Among 13 crystals that contain nitrogen, we look for one with a minimum direct gap of 1.034 eV, within 0.100 eV. Each candidate is calculated in turn, using r2SCAN in GPAW.

The mean nearest-neighbour distance of each candidate is known from earlier calculations and is listed below.

```
candidate  structure  mean nearest-neighbour distance (Å)
CsN3          P4/mmm                                 1.70
TiAlCN          P3m1                                 2.01
YScIn2N4        P4mm                                 2.27
BaGe6N8         Imm2                                 1.90
Ga5InN6         P3m1                                 1.98
Al4SbP2N       P-4m2                                 2.27
AlGa2N3        I-4m2                                 1.93
Al2GaInN4      P-42m                                 1.95
H4NF          P6_3mc                                 1.14
ScGaN2          P3m1                                 2.00
NaNbN2          R-3m                                 2.20
KN3           P4/mmm                                 1.62
GaN         wurtzite                                 1.96
```

We choose with a rule drawn from earlier results for crystals that contain nitrogen: a larger mean nearest-neighbour distance mostly means a smaller minimum direct gap.

Our first choice is GaN. Its minimum direct gap is 2.323 eV. Too high. The next candidate, NaNbN2, has a larger mean nearest-neighbour distance (2.20 Å) and gives 1.607 eV. That is too high, so next we take a crystal with a larger mean nearest-neighbour distance: YScIn2N4, whose mean nearest-neighbour distance is 2.27 Å. It gives 1.075 eV. Since the result lies within the tolerance, this is the crystal sought and no further candidates need checking.